### Finding a crystal with a set band gap among crystals that contain selenium

Candidates: 14 crystals that contain selenium. Wanted: a band gap of 1.12 eV, allowing 0.07 eV. Each is calculated in turn with AM05 in Quantum ESPRESSO. The crystal structures used here come from relaxations done with PBEsol.

The mean atomic mass of each candidate is already known:

| candidate | structure | mean atomic mass (u) |
|---|---|---|
| ZnCdSe2 | P3m1 | 83.93 |
| Mg3Se2S | I-4m2 | 43.82 |
| SbAsTe2Se | C2 | 106.17 |
| Cd6TeSe4S | P3m1 | 95.83 |
| HfMoSe5 | I4mm | 95.61 |
| CoHSe2 | Cmcm | 54.47 |
| ZnCdSeS | P3m1 | 72.21 |
| Mg6TeSe4S | P3m1 | 51.78 |
| Zn2TeSe | P-4m2 | 84.33 |
| ZnBeCdSe3 | P3m1 | 70.62 |
| NaYSe2 | R-3m | 67.46 |
| ZnPbSeS | P3m1 | 95.90 |
| Ba2MnCu2Se2O2 | I4/mmm | 71.85 |
| Cd2Pb3SeS4 | R3m | 105.36 |

Guide for the search: among crystals that contain selenium, the mean atomic mass and the band gap have mostly moved in opposite directions in earlier results, a higher mean atomic mass going with a smaller band gap. Started with SbAsTe2Se. Its band gap comes out at 0.00 eV. Result below target. Next candidate ZnCdSe2, whose mean atomic mass of 83.93 u is lower. It gives 0.71 eV. Linear estimate from the last two results: target near a mean atomic mass of 71.09 u. Closest remaining candidate is ZnBeCdSe3 (70.62 u). Result: 1.11 eV. This crystal meets the target of 1.12 eV. Search ended after three runs.